### Strain along [110] under uniaxial stress as a control parameter for the maximum zone-centre phonon frequency without LO shift of SiO2 (I-42d)

The maximum zone-centre phonon frequency without LO shift of SiO2 (I-42d) was calculated with VASP at the PBEsol level for several values of the strain along [110] under uniaxial stress, until a value of 1114.5 cm⁻¹ was reached within 0.7 cm⁻¹. The available settings are restricted to 0, +1, +2 and +3 %.

A value of 1118.8 cm⁻¹ resulted from the initial run at +2 %. The value was too high. To establish the direction of the change, a further run was carried out at +3 %, which gave 1123.0 cm⁻¹. A straight line through the last two runs reaches the target at about +1.0 %. The nearest available setting, +1 %, gave 1114.2 cm⁻¹. This is within the tolerance, and the search was therefore ended.